Our task is to find the biaxial strain in the (0001) plane at which AlGa2N3 (P3m1) has a band gap of 4.18 eV, within 0.02 eV. Calculations with PBE0@PBE, run in GPAW 26.7.0, will answer it. The crystal structures used here had been relaxed beforehand with PBEsol. We can carry out runs at 0, +1, +2 and +3 % and at no other settings.

Starting at +3 %, we find 3.81 eV. An extreme setting was used first, and it produced a value below what we want. The search can only go one way from there. The next run, with +2 %, gives 4.01 eV. By a straight-line estimate from the two latest runs, we need about +1.1 %. The closest setting is +1 %, which gives 4.19 eV. That is close enough to the target of 4.18 eV, so we stop.